We are looking for a crystal among 15 crystals that contain barium whose density is 5.873 g/cm³, to within 0.300 g/cm³. Each candidate is calculated with PBE in the unnamed code, one after the other. To guide the choice, the table gives the mean atomic mass of every candidate, which we already have.

```
candidate	structure	mean atomic mass (u)
BaBe6C3	Cmmm	22.74
Ba3Sc	Cu3Au type	114.24
BaS	P4/mmm	84.70
BaTe	CsCl type	132.47
BaY	CsCl type	113.12
Ba3Hf	Cu3Au type	147.62
BaSi3	Cu3Au type	55.40
Ba3Os	Cu3Au type	150.56
BaTlN	P-6m2	118.57
BaTa3	Cu3Au type	170.04
BaH4	R-3m	28.27
BaTe	I-4m2	132.47
Ba3Sn	Cu3Au type	132.68
BaHF	P4/nmm	52.45
BaRu3	I4/mmm	110.13
```

For crystals that contain barium, previous results suggest that the mean atomic mass and the density tend to rise together: a higher mean atomic mass mostly means a higher density. The search makes use of this. The first candidate is BaTe (I-4m2), and its density comes out as 4.391 g/cm³. Too low. We therefore moved to a higher mean atomic mass and took Ba3Os, with 150.56 u. It yields 7.392 g/cm³. A linear estimate from the two most recent results gives a mean atomic mass of about 141.40 u. The nearest remaining crystal is Ba3Hf, with 147.62 u, and it gives 5.626 g/cm³. This is within the tolerance, so this crystal is the one sought.